Target volume per atom search in crystals of space group P2/c

Sought here is a crystal among 11 crystals of space group P2/c with a volume per atom of 32.6 Å³, within 0.7 Å³. Values come from r2SCAN+D3(BJ) in VASP, one candidate at a time. The table below lists the mean atomic mass of each candidate, which is already known.

```
candidate  mean atomic mass (u)
TiCl4                      37.9
HfBr4                      99.6
Zn2SO4                     32.4
Mg2SO4                     20.7
HfCl4                      64.1
ZrCl4                      46.6
Hg2TeO4                    84.7
Cu2SO4                     31.9
Cd2SO4                     45.8
SnCl4                      52.1
ZrBr4                      82.2
```

For crystals of space group P2/c, a higher mean atomic mass has mostly gone with a larger volume per atom in earlier results. The choice is guided by that. With Mg2SO4 as the starting point, the result is 14.9 Å³. Since the result falls short of the target, ZrBr4 follows, with a higher mean atomic mass of 82.2 u, and yields 32.6 Å³. The search ends here, after two runs: this crystal meets the target, 32.6 Å³.